PBE calculations in GPAW 26.7.0 are used to find the pressure that gives Y2Al5BN8 (P3m1) a lattice parameter c of 20.66 Å. A result within 0.01 Å counts as a match. The settings that can be computed are 0, 3, 6 and 9 GPa.

The first run, at 3 GPa, gives 20.75 Å. The last result was too high. The choice of the next setting follows from the fact that pressure usually shortens the lattice parameters. That setting is 6 GPa. It yields 20.66 Å. This lies close enough to the target of 20.66 Å. The search stops after two runs.